Lattice parameter c of SrMnSi2 (I4/mmm) as a function of pressure: locating a target value

The aim is to find the pressure at which the lattice parameter c of SrMnSi2 (I4/mmm) reaches 22.956 Å, to within 0.020 Å. This is answered with PBE calculations in VASP. The set of permitted settings is limited to 0, 2, 4 and 8 GPa, and any run must use one of these.

A first calculation at 0 GPa returns 23.108 Å. The value so far is too high. Since pressure usually shortens the lattice parameters, the next setting lies on the side this indicates, and 2 GPa gives 22.956 Å. That lies within tolerance of the target of 22.956 Å, and the search stops after two runs.